Picking one of the crystals that contain selenium by its minimum direct gap

The task is to find, among 13 crystals that contain selenium, a crystal with a minimum direct gap of 0.247 eV give or take 0.050 eV. We work through the candidates one by one, using PBE+D3(BJ) in GPAW 26.7.0. The mean atomic mass of the candidates is already available and is listed here.

```
candidate,structure,mean atomic mass (u)
Al2Tl2Se3S,P3m1,91.46
Ga3TeSe2,Cm,82.45
GaIn5Se5S,Cm,89.23
NbSeSBr2,C2/m,72.75
Na4SrSe2F2,P4/mmm,41.72
Ga2In2Se3S,Cm,79.76
Sc3SbTe3Se3,Pm,87.63
Ga8SeS7,P3m1,53.82
Sb3AsTe3Se3,Cm,105.99
Hf2SnSe3S3,Cm,89.86
PtSn2Se2S4,P3m1,79.85
Hf5Se8S2,P3m1,105.89
Bi4Te5Se,P2/m,155.29
```

For crystals that contain selenium, earlier results point to an opposite trend: a higher mean atomic mass mostly means a smaller minimum direct gap. That trend guides our choice.

We begin with Hf2SnSe3S3, which gives 0.822 eV. That is too high, so next we take a crystal with a higher mean atomic mass: Sb3AsTe3Se3, whose mean atomic mass is 105.99 u. It gives 0.259 eV. So this crystal is the one we were searching for, and we can stop here.